Locating a crystal of required minimum direct gap among crystals that contain sulfur

Among 13 crystals that contain sulfur we look for a crystal whose minimum direct gap is 1.12 eV to within 0.06 eV. Each candidate is calculated separately with PBE+D3(BJ), using GPAW. Earlier calculations have already determined the mean nearest-neighbour distance of each candidate. These values are listed here.

```
candidate           mean nearest-neighbour distance (Å)
Hf2PS2Cl (Pm)                                      2.53
ZrPtSe2S2 (P2/m)                                   2.50
Sb2As2Te3S3 (C2/m)                                 2.65
Ga8Te3Se3S2 (Cm)                                   2.47
Al4Se3S (P-6m2)                                    2.42
YCuS2 (Pnma)                                       2.38
Zr2HfS6 (C2/m)                                     2.55
WMoS4 (Pm)                                         2.40
SiSn3S8 (C2/m)                                     2.44
Cu2WSe2S2 (Fmm2)                                   2.30
ZnCd2SeS2 (P3m1)                                   2.47
Bi2Te2S (R-3m)                                     3.01
Mo2TeSeS2 (Cm)                                     2.47
```

For crystals that contain sulfur, earlier results suggest that a larger mean nearest-neighbour distance usually comes with a smaller minimum direct gap, so the choice follows that trend.

We start with ZnCd2SeS2, which gives 0.67 eV. This is too low, so a crystal with a smaller mean nearest-neighbour distance is taken next: YCuS2, with 2.38 Å. It gives 1.14 eV. YCuS2 meets the target with 1.14 eV, after two runs.